### The formation energy of crystals of three elements: finding a match to a target

The target is a formation energy of -0.889 eV/atom, within 0.100 eV/atom, among 13 crystals of three elements. Each candidate is calculated separately with PBEsol in the unnamed code. The table lists the known mean atomic mass of every candidate.

```
candidate          mean atomic mass (u)
AlMoN2 (P3m1)                      37.7
Au4SO (P-43m)                     139.3
W2MoSi6 (C2/m)                     70.2
Ta3Ru2W (P4/mmm)                  154.8
RbSbF6 (R-3)                       40.2
CdPbTe2 (Pmc2_1)                  143.7
CrInO3 (Pnma)                      43.0
HfSi3O8 (P3m1)                     32.6
TiSnO4 (Pmmm)                      38.4
In4TeS3 (Pm)                       85.4
Hf2Pb3S7 (I4/mmm)                 100.2
InTlTe5 (I-4)                     136.7
TaCoIr (Imma)                     144.0
```

Earlier results for crystals of three elements show that those with a higher mean atomic mass mostly have a higher formation energy. This guides the choice.

1. The first result, for InTlTe5, is -0.106 eV/atom.
2. This is more than the target, which points toward a lower mean atomic mass. Hf2Pb3S7, with 100.2 u, gives -0.888 eV/atom.

The search therefore ends here with the crystal sought.